The aim is to find, among 8 films with (10-10) faces, one whose minimum direct gap equals 0.915 eV within 0.060 eV. Candidates are calculated one at a time with PBE, using GPAW.

Earlier calculations provide the mean nearest-neighbour distance of each candidate, listed as follows.

| candidate | crystal structure | film | mean nearest-neighbour distance (Å) |
|---|---|---|---|
| HgTe(10-10) | P3_221 | 15.1 Å | 2.7427 |
| Zn3Se2S(10-10) | P6_3mc | 10.3 Å | 2.3765 |
| BP(10-10) | wurtzite | 11.1 Å | 1.9230 |
| GeTe(10-10) | – | 7 Å, Te at the surface | 2.8029 |
| AlN(10-10) | wurtzite | 5.4 Å | 1.8068 |
| Sc2AlN3(10-10) | P-3m1 | 10.8 Å | 2.0368 |
| Sn2PbS3(10-10) | P-3m1 | 7.2 Å | 2.6716 |
| ZnSe(10-10) | wurtzite | 3.5 Å | 2.4021 |

Among films with (10-10) faces, a larger mean nearest-neighbour distance mostly goes with a smaller minimum direct gap, according to earlier results. The search uses this trend.

The calculation begins with ZnSe(10-10) and yields 2.226 eV. To lower the result, we select HgTe(10-10), with a larger mean nearest-neighbour distance of 2.7427 Å. Its value is 0.875 eV. This crystal is therefore the one sought, found after two runs.